The goal is a minimum direct gap of 2.81 eV, to within 0.10 eV, among 13 crystals that contain magnesium. Candidates are calculated one after another with PBE in GPAW 26.7.0. Earlier calculations give the following formation energies for the candidates.

```
candidate    structure  formation energy (eV/atom)
MgZn2CdTe4        P3m1                      -0.547
LuYMgO4           I4mm                      -3.017
LaLuMgO4          I4mm                      -3.022
MgZn3O4             Cm                      -1.724
SrMgBr4           R-3m                      -1.727
Mg3Pb3Se4S2       P4mm                      -0.830
Mg3Zn2O5          C2/m                      -2.126
MgNb2O6           Cmmm                      -2.690
MgTiO3            C2/c                      -2.866
Mg4TeSe3          P3m1                      -1.150
MgGe2TeO6        Fm-3m                      -1.124
Mg2AsBr            R3m                      -0.767
MgZnO2        I4_1/amd                      -1.987
```

In earlier results for crystals that contain magnesium, formation energies and minimum direct gaps mostly move in opposite directions: a higher formation energy, a smaller minimum direct gap. The selection follows this trend.

1. Starting with LaLuMgO4, the minimum direct gap comes out at 3.07 eV.
2. Too high, so next comes a crystal with a higher formation energy: MgTiO3, at -2.866 eV/atom. It gives 3.96 eV.
3. Against the rule of thumb, the value for MgTiO3 is further from the target. The formation energy is clearly not the whole story. Since that is too high, MgZnO2, with a higher formation energy of -1.987 eV/atom, is next. Result: 2.86 eV.

This is the crystal that was looked for. Total: three runs.